## Share of Al replaced by Ga as a handle on the static permittivity of AlN (zinc blende)

What we want is the share of Al replaced by Ga at which AlN (zinc blende) has a static permittivity of 9.1, give or take 0.1. To find it, we run PBE calculations in the unnamed code. Before guessing, remember that the setting can only be 0, 25, 50, 75 and 100 %, because those are the runs we are able to do.

We start at 75 % and get 10.2. That's too high, and from one run we can't tell which way to move, so the next run is at 50 %. It gives 9.6. From a linear estimate based on the last two runs, the target should be near 29 %, so the next run is at 25 %, the nearest available, giving 9.1. Here the result is inside the tolerance, and the search is done after three runs.